We looked for a crystal among 10 crystals of three elements whose minimum direct gap is 6.6 eV, within 0.2 eV, calculating one candidate at a time using G0W0@PBE in ABINIT. The crystal structures were relaxed beforehand with PBEsol, a different method from the one used for the values here.

For each candidate the mean atomic mass is already known. It is listed here.

| candidate | structure | mean atomic mass (u) |
|---|---|---|
| NaSnP | P6_3mc | 57.6 |
| ZrSiO4 | F-43m | 30.6 |
| Mg3Te2S | P3m1 | 60.0 |
| LiPF4 | P-43m | 19.0 |
| TiCoSb | half-Heusler | 76.2 |
| HfSiC2 | P3m1 | 57.6 |
| ScInO3 | P3m1 | 41.6 |
| HfTiO4 | P4/mmm | 48.4 |
| BaHfS3 | cubic perovskite | 82.4 |
| LiBeP | P4/nmm | 15.6 |

Earlier data on crystals of three elements point the way here. Those with a higher mean atomic mass mostly show a smaller minimum direct gap.

The first candidate is TiCoSb, whose minimum direct gap comes out at 1.9 eV.

Too low, so we looked for a lower mean atomic mass. The choice is LiPF4, whose mean atomic mass is 19.0 u, and the result is 6.5 eV.

This crystal is the one we were looking for, so the search stops here.